Among 12 crystals of space group P3m1, which one reaches a longitudinal speed of sound of 2.838 km/s, within 0.100 km/s? We calculate the longitudinal speed of sound with PET-MAD-S 1.6 in UPET 0.3.1, candidate by candidate. For each candidate, earlier calculations provide the volume per atom. These values are collected below.

| candidate | volume per atom (Å³) |
|---|---|
| Zr3HfRe8 | 17.4 |
| TaVSi | 15.6 |
| MgZn3Te2Se2 | 26.7 |
| ZrWC | 14.3 |
| Hg3TeSeS | 30.4 |
| MgCu7Se2S6 | 18.5 |
| ZnBeS2 | 17.0 |
| Hg4Se3S | 28.9 |
| Mg4TeSe2S | 27.1 |
| InAuSe2 | 28.1 |
| Al3Ga3AsN5 | 12.4 |
| Zn3Hg3Se2S4 | 23.8 |

Among crystals of space group P3m1, a larger volume per atom mostly goes with a lower longitudinal speed of sound. Earlier results show this. It guides which candidate to try next.

First candidate: ZrWC, with a longitudinal speed of sound of 5.065 km/s. The last result is too high. So the next candidate has a larger volume per atom: Zn3Hg3Se2S4, at 23.8 Å³. It gives 3.688 km/s. Drawing a straight line through the last two results gives about 29.7 Å³ for the volume per atom. Of those left, Hg3TeSeS (30.4 Å³) is nearest: 2.834 km/s. That crystal meets the target of 2.838 km/s. The search ends after three runs.